### Finding the biaxial strain in the (0001) plane that gives Pb2SbBr (P3m1) the volume per atom we want

At what biaxial strain in the (0001) plane does the volume per atom of Pb2SbBr (P3m1) reach 39.266 Å³, to within 0.030 Å³? In this example we answer that question with PBE calculations in Quantum ESPRESSO. You cannot pick any setting you like, though. A run can be carried out at -0.75, 0, +0.75 and +1.5 % only.

Starting at 0 %, we obtain 39.447 Å³.

At the moment the value is too high. It helps to recall that stretching a crystal usually gives it more volume. Following this, we choose -0.75 %, and the result is 39.262 Å³. This is within the tolerance, so the search ends here.